**Progress report: searching crystals that contain scandium for a chosen elastic constant C12**

Using MACE-MPA-0+D3(BJ) in MACE 0.3.16, we calculate the elastic constant C12 of 10 crystals that contain scandium one at a time until we find one at 75 GPa, within 4 GPa.

Earlier calculations already give the mean nearest-neighbour distance for every candidate. These values are collected here.

```
candidate	structure	mean nearest-neighbour distance (Å)
Sc2Te2Se	R3m	2.77
LaLuSc2O6	R3	2.11
ScAlIn2O6	P-6m2	2.01
Sr2ScNbO6	Fm-3m	2.18
ScZnInO4	R3m	2.04
ScAlGa2O6	R3	1.92
LaYScAlO6	R3	2.01
Sc2GaInO6	R3	2.02
ScInO3	R-3c	2.07
LaScAl2O6	P4/mmm	1.99
```

A useful guide comes from earlier results for crystals that contain scandium: where the mean nearest-neighbour distance is larger, the elastic constant C12 is mostly lower. Our first calculation was for LaLuSc2O6. Its elastic constant C12 is 135 GPa. The target lies lower, so we went to a crystal with a larger mean nearest-neighbour distance: Sr2ScNbO6, at 2.18 Å, which gives 78 GPa. The result lies close enough to 75 GPa, which makes this crystal the one we wanted. The search ended after two runs.